The mean nearest-neighbour distance of CoSi2 (fluorite) as a function of shear strain between [110] and [001]: locating a target value

We want to find the shear strain between [110] and [001] at which CoSi2 (fluorite) has a mean nearest-neighbour distance of 2.273 Å, to within 0.001 Å. The calculations are done with LDA in CP2K 2026.2. In this protocol, the allowed settings are fixed to 0, +2.25, +4.5 and +6.75 %. Intermediate settings cannot be run.

The starting point is +6.75 %, with a result of 2.255 Å.
The first run used a setting at one end of the available range, and its result came out too low. Only settings on one side are left to try, so the next run uses +2.25 %. It gives 2.273 Å.
With this, the target of 2.273 Å is met within the tolerance, and the search stops.